Which of 15 crystals of space group P3m1 had a band gap of 2.48 eV, within 0.10 eV? To find out, we calculated the band gap of one candidate at a time, using HSE06+D3(BJ) in VASP. All structures had been relaxed with PBEsol before we ran the calculations described here.

The mean atomic mass of each candidate was known beforehand and is listed below.

| candidate | mean atomic mass (u) |
|---|---|
| Zn2SeS | 60.45 |
| ZnHgSe2 | 105.98 |
| CaGaSnH | 57.38 |
| Cd4Te3Se | 113.93 |
| Hg3Te2S | 148.17 |
| CdPbTeSe | 131.55 |
| MgZnO2 | 30.42 |
| ZnCdSe2 | 83.93 |
| Al2Ga3InN6 | 38.50 |
| MgZn5S6 | 45.30 |
| K10Au2AsP3 | 59.55 |
| MgZnSeS | 50.18 |
| AuBiSe2 | 140.97 |
| GaInAs2 | 83.60 |
| Zn2Hg2SeS3 | 88.39 |

Among crystals of space group P3m1, a higher mean atomic mass had mostly gone together with a smaller band gap in earlier results. This pattern helped us decide which candidate to try.

The first candidate was Zn2Hg2SeS3, and its band gap came out as 0.79 eV. The result was below the target. We therefore picked Al2Ga3InN6, with a lower mean atomic mass of 38.50 u, and got 2.02 eV. This was too low, so next we chose a crystal with a lower mean atomic mass: MgZnO2, whose mean atomic mass is 30.42 u. It gave 3.50 eV. This search did not find a crystal, and it is worth seeing why it stopped. The results so far, read through the search rule, placed the wanted mean atomic mass between 30.42 u and 38.50 u, and no untried candidate lay in that range. The closest one was Al2Ga3InN6, with 2.02 eV. In total the search took three runs.